**Search among crystals of space group P3m1 for a given volume per atom**

The aim is to find which of 12 crystals of space group P3m1 has a volume per atom of 12.6 Å³, within 0.7 Å³. The volume per atom is calculated with PBE in VASP 6.6.1, one candidate at a time.

Known values of the mean atomic mass for the candidates:

| candidate | mean atomic mass (u) |
|---|---|
| YScBi2O6 | 64.78 |
| TiV4CN4 | 31.97 |
| SiGe15 | 69.85 |
| Ga3SbN2 | 59.82 |
| TaNb3P4 | 72.95 |
| Hg5PbTe5Se | 160.59 |
| MnZnTeSe | 81.72 |
| SiGe4Sn3 | 84.34 |
| Al3GaP2N6 | 24.72 |
| GaInO2 | 54.14 |
| AlCoCu | 49.82 |
| Al3CoNiAg | 51.07 |

In crystals of space group P3m1, earlier results link a higher mean atomic mass mostly to a larger volume per atom. This trend guides which candidate comes next.

Al3CoNiAg comes first and gives 13.4 Å³. The result is too high. Next is AlCoCu, whose mean atomic mass is lower (49.82 u), giving 12.5 Å³. This crystal satisfies the target within tolerance and is the one sought.